The task is to find the strain along [110] under uniaxial stress at which ZrC (rock salt) has a density of 6.57 g/cm³. A result within 0.01 g/cm³ counts. We use PBE in CP2K 2026.2. Keep in mind that we cannot pick any setting we like. Runs exist for -1.5, 0, +1.5 and +3 % and nothing else.

Run one, at 0 %, gives 6.51 g/cm³.

We are too low at the moment. Recall that stretching a crystal usually lowers its density. This points us to -1.5 %, which gives 6.57 g/cm³.

Target met. At -1.5 % the result is 6.57 g/cm³. The search took two runs in all.